### Adjusting the minimum direct gap of GaAlP2 (P-4m2) by varying the biaxial strain in the (001) plane

We wish to determine the biaxial strain in the (001) plane that brings the minimum direct gap of GaAlP2 (P-4m2) to 2.24 eV, to within 0.01 eV. The calculations are made in PySCF 2.15.1 with HSE06. Before these calculations were made, the structures were relaxed with PBE. In the present case, a calculation can be run at 0, +0.5, +1 and +1.5 % only.

To begin with, we try 0 %, and the result is 2.36 eV. Since the first run sat at the edge of the available settings and its value was too high, the remaining settings all lie on one side. Of these, +1 % is tried next and gives 2.24 eV. The value agrees with the target of 2.24 eV within the tolerance, which concludes the search after two runs.